Among 9 crystals of space group P4mm that contain silicon, the one with a density of states near the Fermi level of 0.406 states/eV per atom, within 0.005 states/eV per atom, is sought. The density of states near the Fermi level is calculated with PBE in SIESTA for one candidate at a time. Below, each candidate is listed with its volume per atom from earlier calculations.

| candidate | volume per atom (Å³) |
|---|---|
| NiPtSi2 | 13.36 |
| NiPdSi2 | 13.16 |
| NiPdSiGe | 14.00 |
| Pd2SiGe | 15.40 |
| Pt2SiGe | 15.78 |
| NiPtSiGe | 14.19 |
| NiIrSi2 | 12.91 |
| YTaCu2Si4 | 15.99 |
| NiIrSiGe | 13.67 |

For crystals of space group P4mm that contain silicon, it is known from earlier results that a larger volume per atom is mostly accompanied by a lower density of states near the Fermi level. This trend is used to select the next candidate. The search starts with YTaCu2Si4, which gives 0.289 states/eV per atom. The last result falls short of the target. A candidate with a smaller volume per atom is therefore calculated: NiPdSiGe (14.00 Å³), which yields 0.313 states/eV per atom. A smaller volume per atom is sought in the next candidate because the last result lies below the target. This leads to NiIrSi2, with 12.91 Å³, which gives 0.407 states/eV per atom. This is within the tolerance around the target of 0.406 states/eV per atom, so this crystal is the one sought. The search is ended after three runs.